The target is a mean nearest-neighbour distance of 2.263 Å, within 0.020 Å, among 12 crystals of space group Cm. Each candidate's mean nearest-neighbour distance is calculated in turn with r2SCAN in the unnamed code. The candidates and their known mean atomic masses are as follows.

```
candidate     mean atomic mass (u)
NbVN2                        42.97
CuAg2Se3C3N3                 49.52
ZnCd3HgS5                    76.35
Cu2HgSiSeS3                  66.36
Ti2TaCo3                     75.58
CuAgSi4P6                    39.13
Si2GeC                       35.20
AlGaInSb3                    96.13
GaInN2                       53.14
Hf2Ti3VN6                    52.96
Ga4Bi2AsP                   100.34
Hf2TiVO8                     48.65
```

Earlier results for crystals of space group Cm point to a rule that holds for most of them: a higher mean atomic mass goes with a larger mean nearest-neighbour distance. The candidates were picked on that basis. For Hf2TiVO8, the first candidate, the result is 1.888 Å. That is too low, so the next candidate has a higher mean atomic mass: Ti2TaCo3, at 75.58 u. It gives 2.454 Å. A straight line through the last two results puts the target at a mean atomic mass of about 66.49 u. Of those left, Cu2HgSiSeS3 comes nearest (66.36 u), and it gives 2.256 Å. This is the crystal in question. The search is finished after three runs.